Determination of the number of layers that sets the electron affinity of WSe2 (P6_3/mmc)

This search looks for the number of layers that gives WSe2 (P6_3/mmc) an electron affinity of 3.74 eV, allowing 0.02 eV. All runs are done in VASP 6.6.1 with PBE+D3(BJ). Only the settings 1, 2, 3 and 4 layers are accessible to the calculations.

The search starts at 1 layer, which gives 3.42 eV.

Because the starting setting lies at the edge of the range and its result is too low, the remaining settings all lie on one side. Of these, 2 layers is run next and yields 3.66 eV.

The last step moved the value in the right direction but not far enough. The next run goes further, to 3 layers, and gives 3.75 eV.

The target is met at 3 layers, with 3.75 eV, after three runs.